# Screening crystals that contain magnesium for a given minimum direct gap

This search runs through 9 crystals that contain magnesium one at a time, calculating the minimum direct gap with MS2 in VASP, until one gives 2.0 eV within 0.1 eV. The crystal structures were relaxed beforehand with r2SCAN. For each candidate, the mean atomic mass is known in advance. The table lists it.

```
candidate       structure  mean atomic mass (u)
MgPbSeS             P-6m2                    86
Mg4TiSiO8            P3m1                    22
Mg2GeSnS6              R3                    43
MgIn2Se4            I-42m                    81
Mg2HgSe2S          Cmc2_1                    73
MgAl2Ga2CdO8         Imm2                    33
MgO           zinc blende                    20
Mg2CdSe2S          Cmc2_1                    59
Mg2ZnSe2S          Cmc2_1                    51
```

For crystals that contain magnesium, earlier results link a higher mean atomic mass to a smaller minimum direct gap in most cases. Candidates are chosen with this in mind. The search starts with Mg2CdSe2S, which gives 2.7 eV. This is too high, so the next candidate has a higher mean atomic mass: Mg2HgSe2S, with 73 u. It gives 2.0 eV. This crystal is the one sought, and the search stops after two runs.